Among 11 crystals of space group Imm2, we seek one whose bulk modulus is 240 GPa within 8 GPa, calculating candidates one by one with MACE-MPA-0 in MACE. Previous calculations provide the volume per atom for all of the candidates. These values are given below.

| candidate | volume per atom (Å³) |
|---|---|
| CdHg2Se2S | 29.43 |
| Ge9Sn | 24.42 |
| MnCrS2 | 16.13 |
| ZrHfVN3 | 11.20 |
| CuAuSn2 | 21.71 |
| Al5As4P | 22.80 |
| Al2CoPt | 13.16 |
| Ga5P3N2 | 16.82 |
| CoNiPtSi6 | 14.19 |
| Si4SnPbC4 | 14.11 |
| TiSi2GeO8 | 9.09 |

The choice is guided by earlier results for crystals of space group Imm2, in which the bulk modulus is mostly lower where the volume per atom is larger.

The first candidate is Al5As4P, whose bulk modulus comes out at 87 GPa.

Being too low, the result points towards a smaller volume per atom. The choice falls on TiSi2GeO8 (9.09 Å³), which gives 239 GPa.

This crystal therefore meets the requirement, and the search is complete.